## Screening films with (11-20) faces that contain sulfur for a target minimum direct gap

Among 9 films with (11-20) faces that contain sulfur, one was sought whose minimum direct gap came to 0.78 eV, to within 0.06 eV. The candidates were calculated one by one with PBEsol, using the unnamed code. The mean nearest-neighbour distance of each candidate was known from earlier calculations and is listed in the following table.

```
candidate          crystal structure                    film  mean nearest-neighbour distance (Å)
MgCdS2(11-20)                   P3m1                  10.2 Å                               2.4288
Hg5Te2Se2S(11-20)                R3m                   8.8 Å                               2.6148
Zn2SeS(11-20)                   P3m1                   5.8 Å                               2.2992
ZnAlPS(11-20)                      –  13 Å, P at the surface                               2.3010
Ge3TeSeS(11-20)                 P3m1                   5.9 Å                               2.4780
Be4CdSe2S3(11-20)                R3m                   5.4 Å                               2.1076
InCdSbS(11-20)                   R3m                  11.0 Å                               2.5822
AlAgS2(11-20)                   P3m1                  15.7 Å                               2.3391
CdHgTeS(11-20)                   R3m                   4.4 Å                               2.5321
```

Earlier results for films with (11-20) faces that contain sulfur had shown that those with a larger mean nearest-neighbour distance mostly had a smaller minimum direct gap, and this guided the choice.

For Be4CdSe2S3(11-20), the first candidate, the minimum direct gap was 2.31 eV.

The value lay above the target. The next candidate therefore had a larger mean nearest-neighbour distance: MgCdS2(11-20), with 2.4288 Å, which gave 2.35 eV.

The calculation for MgCdS2(11-20) went against the rule of thumb and led away from the target. Evidently more than the mean nearest-neighbour distance mattered. The search went on. As the value was above the target, Hg5Te2Se2S(11-20) was calculated next, having a larger mean nearest-neighbour distance, 2.6148 Å. It gave 0.60 eV.

A straight line through the two most recent results met the target at a mean nearest-neighbour distance of about 2.5957 Å. Since InCdSbS(11-20) came nearest with 2.5822 Å, it was taken next and gave 0.83 eV.

The crystal examined last was accordingly the one being looked for.